**Finding the share of Zr replaced by Hf that sets the volume per atom of ZrTiH2 (Pm)**

At which share of Zr replaced by Hf does the volume per atom of ZrTiH2 (Pm) reach 11.339 Å³, within 0.020 Å³? Calculations with SevenNet-l3i5 in SevenNet 0.13.0 answer this. Only the values 0, 33.3, 66.7 and 100 % can be sampled in the calculations.

The first run, at 0 %, gives 11.668 Å³. Run one used the outermost setting, and the value came out too high. The remaining settings are all on one side. The search moved to 33.3 %. This run gave 11.542 Å³. The last two runs, joined by a straight line, point to about 87 %. At 100 %, the nearest available setting, the result is 11.351 Å³. This value is close enough to the target. The search is complete after three runs.